The mean nearest-neighbour distance of GeBr4 (P2_1/c) should come to 2.2765 Å, within 0.0006 Å. The pressure that achieves this is sought with r2SCAN+D3(BJ) in VASP. At 0, 1, 2 and 3 GPa a run is possible, and at no other setting.

The first run, at 0 GPa, gives 2.2814 Å. The value so far is too high. Since pressure usually brings the atoms closer together, the next setting is 2 GPa. It gives 2.2725 Å.

The last two results, joined by a straight line, point to about 1.1 GPa. At 1 GPa, the closest setting, the value is 2.2767 Å. That is within the tolerance of the target, so the search ends.

For reference, the runs in the order they were carried out:

| pressure (GPa) | mean nearest-neighbour distance (Å) |
|---|---|
| 0 | 2.2814 |
| 2 | 2.2725 |
| 1 | 2.2767 |